**Strain normal to the plane of Mg2TiO4 (Imma) as a function of biaxial strain in the (010) plane**

This section describes a search for the biaxial strain in the (010) plane that brings the strain normal to the plane of Mg2TiO4 (Imma) to −0.94 %, within a tolerance of 0.20 %. All runs used PBEsol in VASP. The setting can take only the values -3, -1.5, +1.5 and +3 %, and no other values were available for the calculations.

A first run at +3 % gives −1.53 %. Our value is too low. We know that a crystal that is stretched in a plane usually gets thinner across it, so the next setting to try is +1.5 %, and it yields −0.83 %. This value is close enough to the target of −0.94 %, and no further runs are needed. An interpolation between the runs places the exact target of −0.94 % at about +1.74 %.